Tuning the volume per atom of Zr4HfN5 (Immm) by changing the share of Zr replaced by Ti

In this example, the question is at which share of Zr replaced by Ti the volume per atom of Zr4HfN5 (Immm) reaches 10.86 Å³, within 0.10 Å³. To answer it, we run calculations with PBEsol in VASP. Keep in mind that runs can only be done at the following settings: 0, 25, 50, 75 and 100 %.

Starting at 0 %, the result is 11.71 Å³. The first run already used a setting at the end of the range, and its value came out too high. That leaves only the settings on one side of it, so the next run uses 25 %. It gives 11.26 Å³. A straight line through the last two runs reaches the target at about 47 %. The nearest available setting is 50 %, which gives 10.81 Å³. Here the result matches the target of 10.86 Å³ within the tolerance, and the search ends.